Question: at which biaxial strain in the (10-10) plane does the volume per atom of GeO2 (P3_221) reach 14.348 Å³, within 0.030 Å³? Calculations with PBE in CP2K answer it. Calculations can be done at -2, -1, 0, +1 and +2 % and at no other settings.

The first run, at -2 %, gives 13.865 Å³. Because stretching a crystal usually gives it more volume, a value that is too low points to -1 % as the next setting. It gives 14.011 Å³. A straight line through the last two runs reaches the target at about +1.3 %. The nearest available setting, +1 %, gives 14.354 Å³. That is close enough to the target of 14.348 Å³, and the search stops after three runs.